Which of 10 crystals of space group Pmm2 has a volume per atom of 16.7 Å³, within 0.6 Å³? The volume per atom is calculated with PBE in VASP, one candidate at a time. For guidance, here is the known mean atomic mass of each candidate:

| candidate | mean atomic mass (u) |
|---|---|
| Pd4B | 87.3 |
| TiAl3 | 32.2 |
| Be2S3 | 22.8 |
| In2SiS | 72.4 |
| InB3As4 | 55.9 |
| Si8O15 | 20.2 |
| WC3 | 55.0 |
| CrIn2N2 | 61.9 |
| Ga3InAs4 | 78.0 |
| Al3GaSb4 | 79.7 |

The choice is guided by earlier results. For crystals of space group Pmm2, a higher mean atomic mass mostly means a larger volume per atom. The first candidate is Ga3InAs4. Its volume per atom comes out at 25.2 Å³. Too high. Next comes WC3, whose mean atomic mass is lower at 55.0 u. Its result is 10.1 Å³. A straight line through the last two results puts the target at a mean atomic mass of about 65.1 u. Of the remaining candidates, CrIn2N2 comes nearest, at 61.9 u. It gives 17.8 Å³. A linear estimate from the last two results points to a mean atomic mass of about 60.9 u. The closest candidate left is InB3As4, with 55.9 u. Its result is 17.0 Å³. Its result meets the target of 16.7 Å³. This crystal is the answer.